Aim: find the biaxial strain in the (111) plane at which SrH2 (fluorite) has a strain normal to the plane of 0.70 %, within 0.10 %. Calculations with PBEsol in Quantum ESPRESSO 7.5. Only the following settings are open for runs: -2.4, -1.2, +1.2 and +2.4 %.

The first calculation, at +1.2 %, yields -0.69 %.
Current value: too low. Since a crystal that is stretched in a plane usually gets thinner across it, the next setting is -2.4 %. Result: 1.41 %.
The last two runs, joined by a straight line, put the target near -1.2 %. At -1.2 %, the nearest setting, the result is 0.70 %.
The target was 0.70 %, and this result is within tolerance. Done.